Among 12 crystals of three elements, I look for one with an effective electron mass of 0.44 mₑ, within 0.03 mₑ, calculating one candidate at a time with SCAN in VASP. The structures come from an earlier relaxation with PBE, not with the method used here. Here is the minimum direct gap for each candidate, as known from earlier calculations.

| candidate | structure | minimum direct gap (eV) |
|---|---|---|
| MgCO3 | Pnma | 5.3 |
| SiGeO4 | I4_1md | 3.3 |
| Cd5Pb3Te8 | Cm | 1.3 |
| Ca2Bi2O5 | P2_1/c | 2.2 |
| ZnGeN2 | R-3m | 1.3 |
| YGaN2 | Pmc2_1 | 1.6 |
| SiCO4 | I-4 | 7.8 |
| Hf3SnO8 | Pmm2 | 3.1 |
| InAlN2 | P4/mmm | 2.6 |
| LaAlO3 | cubic perovskite | 4.1 |
| ZnPbS2 | P3m1 | 1.8 |
| Al5Sb4P | R3m | 0.5 |

I let earlier results for crystals of three elements guide the choice. In those, the effective electron mass is mostly larger where the minimum direct gap is larger.

Cd5Pb3Te8 goes first, at 0.23 mₑ.

Since the result lies below the target, I pick Ca2Bi2O5, whose minimum direct gap is larger at 2.2 eV. It gives 0.87 mₑ.

A straight line through the last two results puts the target at a minimum direct gap of about 1.6 eV. Of the crystals left, YGaN2 comes nearest (1.6 eV), and it gives 0.25 mₑ.

From the last two results, a straight line gives about 1.8 eV for the minimum direct gap. I take ZnPbS2 (1.8 eV), the nearest candidate left, and get 0.46 mₑ.

This lies within the tolerance, so the search ends with this crystal after four runs.